The task is to find, among 12 crystals of space group P4/mmm, a crystal whose volume per atom lies within 0.70 Å³ of 12.35 Å³. Candidates are calculated one after the other with LDA in Quantum ESPRESSO 7.5.

The table below gives the known mean atomic mass of each candidate.

```
candidate  mean atomic mass (u)
CoNiSi4                      38
LiGaO2                       27
Mn6NiIrN2                    61
HfTiAsC                      78
LaYSe2                       96
Sr2NbMoO6                    46
NbIrRu2                     122
LaSnPb2                     168
NbMo3                        95
SrLa                        113
AlCo2W                       82
YPbS2                        90
```

In earlier results for crystals of space group P4/mmm, a larger volume per atom is mostly found together with a higher mean atomic mass. This helps in picking the next candidate.

The search starts with LiGaO2, which gives a volume per atom of 7.98 Å³.

This is below the target, and Sr2NbMoO6 is chosen next for its higher mean atomic mass of 46 u. It yields 12.36 Å³.

This is the crystal sought, since its result meets the target of 12.35 Å³.